# Tuning the band gap of LiInO2 (I4_1/amd) by biaxial strain in the (100) plane

Calculations with HSE06@PBE in GPAW 26.7.0 are used to find the biaxial strain in the (100) plane at which LiInO2 (I4_1/amd) attains a band gap of 3.226 eV, to within 0.010 eV. A relaxation with PBEsol preceded these calculations and supplied the crystal structures. Runs can be carried out at 0, +1.2, +2.4 and +3.6 %, and at no other setting.

A first calculation at 0 % yields 3.295 eV. The value from the first run, made at the end of the available range, is too high. The search accordingly moves to the settings that remain on one side, beginning with +2.4 %, which gives 3.148 eV. The last two runs, joined by a straight line, point to roughly +1.1 %. At +1.2 %, the closest setting that can be used, the result is 3.228 eV. The target of 3.226 eV is thereby met within the tolerance, and the search ends after three runs.